This page records a search among 10 crystals that contain germanium for a density of 8.693 g/cm³ (tolerance 0.200 g/cm³). Calculations were done one by one with PBE in Quantum ESPRESSO 7.5. This table gives the mean atomic mass of each candidate, known before the search.

```
candidate          mean atomic mass (u)
MgGeSe2 (P3m1)                    63.72
TaMoSi2Ge2 (Amm2)                 79.72
Na6GeTe (P-6m2)                   42.27
Y10Si3Ge3 (P-62m)                 74.45
HfGeO4 (Cmmm)                     52.52
Si14GePb (P-42m)                  42.06
Mn6SiGe (P4/mmm)                  53.79
RuGe (CsCl type)                  86.85
TiGeO4 (P-4m2)                    30.75
Mg10GeBi (C2)                     43.72
```

Earlier results for crystals that contain germanium show that those with a higher mean atomic mass mostly have a higher density. I used this to guide the choice. The first candidate is RuGe, and its density comes out as 10.329 g/cm³. Above the target, so I went to a lower mean atomic mass. Y10Si3Ge3 (74.45 u) gives 4.958 g/cm³. A straight line through the last two results puts the target at a mean atomic mass of about 83.07 u. The nearest candidate left is TaMoSi2Ge2 (79.72 u), and it gives 8.812 g/cm³. That matches the target of 8.693 g/cm³ within the tolerance, so this crystal is the one, found after three runs.